This section finds the pressure that gives CaH2 (fluorite) a band gap of 1.71 eV. The tolerance is 0.01 eV. TASK calculations in GPAW are used. Relaxation of the structures was done earlier with PBEsol, not with the method used here. Runs are possible only at 0, 1.5, 3 and 4.5 GPa.

The first run, at 4.5 GPa, gives 1.62 eV. The first run was at an end of the available range, and the result came out too low. This leaves settings on one side only. The next choice is 3 GPa, which gives 1.70 eV. This is within the tolerance, so the search ends.